### Candidates from crystals of three elements for a given elastic constant C13

Goal: among 12 crystals of three elements, find one with an elastic constant C13 of 74.1 GPa (tolerance 5.0 GPa). Each candidate is calculated separately in UPET at the PET-OMAD-S level. From previous calculations, the volume per atom of each candidate is listed below.

```
candidate	structure	volume per atom (Å³)
KBrO3	R3m	16.812
CuSn4As3	P-6m2	22.765
GaInP2	P-4m2	22.669
LaAuSb2	P4/nmm	25.266
Si3Pb2C5	R3m	13.230
CsLaSe2	R-3m	35.003
Zr5C2N3	R-3m	12.162
GaInS2	P4/mmm	19.934
YZnAu	I4mm	19.723
Co3PdSi4	R3	11.333
ZrMoN2	R-3m	10.711
TaNb4C5	P-6m2	11.326
```

Choice of candidate uses a trend from earlier results: among crystals of three elements, those with a larger volume per atom mostly have a lower elastic constant C13.

The first calculation, for KBrO3, gives 9.5 GPa. The result lies below the target. The next candidate therefore has a smaller volume per atom: ZrMoN2, at 10.711 Å³, which gives 207.6 GPa. The last two results, joined by a straight line, point to a volume per atom of about 14.822 Å³. Taking Si3Pb2C5, at 13.230 Å³, gives 75.0 GPa. This is the crystal that was looked for, so the search stops here.